# Matching a required bulk modulus within a set of crystals that contain oxygen

Which of 13 crystals that contain oxygen has a bulk modulus of 152.86 GPa, within 4.00 GPa? Candidates were calculated one at a time using SevenNet-0+D3(BJ) in SevenNet. Previously calculated volumes per atom of the candidates are listed below.

```
candidate   structure  volume per atom (Å³)
MgZnSn2O6          R3                 11.57
Zn2PbO4        spinel                 12.57
Ba3ZrSn2O9      P-3m1                 14.65
VCr2AlO6           R3                  9.93
Zr2SiSnO8        Imm2                 11.57
ZrGeO4         Pmn2_1                 11.31
ScAl2GaO6          R3                  9.56
ScGaCu2O4        C2/m                 11.97
Ti2SiSnO8        Imm2                 10.26
KLiBi2O6           R3                 13.85
Sr2CdTeO6        C2/m                 13.96
Zn4SiSnO8       F-43m                 10.86
MgZnIn4O8       F-43m                 13.01
```

Earlier results for crystals that contain oxygen showed that those with a larger volume per atom mostly had a lower bulk modulus. This trend was used to choose the next candidate.

The first candidate was VCr2AlO6, with a bulk modulus of 202.95 GPa. Since the value exceeded the target, ScGaCu2O4 was chosen for its larger volume per atom of 11.97 Å³. The result was 140.12 GPa. Since the value fell short of the target, MgZnSn2O6 was chosen for its smaller volume per atom of 11.57 Å³. The result was 151.51 GPa. This crystal fulfilled the target, 152.86 GPa, and the search ended after three runs.